Goal: find a crystal among 10 crystals that contain boron with a density of states near the Fermi level of 0.27 states/eV per atom ± 0.02 states/eV per atom. Each candidate gets its own rSCAN run in VASP. All structures come from an earlier relaxation with PBEsol.

Known mean atomic mass for all candidates:

```
candidate          mean atomic mass (u)
InBSbAs (R3m)                     80.58
Sc2InBN4 (P4/mmm)                 33.95
LiAg2BN2 (I4/mmm)                 43.58
EuB6 (Pm-3m)                      30.97
Ni6Si2B (P-62m)                   46.57
GdCoAgB2 (I-4m2)                  69.13
CuAg2BN2 (I4/mmm)                 53.02
MgInB2C2 (Pmm2)                   30.79
AlB3P4 (P3m1)                     22.91
AlB2Sb2P (I-4m2)                  53.85
```

The choice leans on earlier results for crystals that contain boron, where a higher mean atomic mass has mostly meant a higher density of states near the Fermi level. First candidate: LiAg2BN2. Its density of states near the Fermi level comes out at 0.15 states/eV per atom. The result is below the target, so the next candidate should have a higher mean atomic mass. AlB2Sb2P has 53.85 u and comes out at 0.17 states/eV per atom. Too low. Going to a higher mean atomic mass, I picked GdCoAgB2 (69.13 u), which gives 0.56 states/eV per atom. Nothing found after three runs. The goal was 0.27 states/eV per atom, and the results point to a mean atomic mass somewhere between 53.85 u and 69.13 u. No candidate left to try sits in that range. The nearest value came from AlB2Sb2P, with 0.17 states/eV per atom.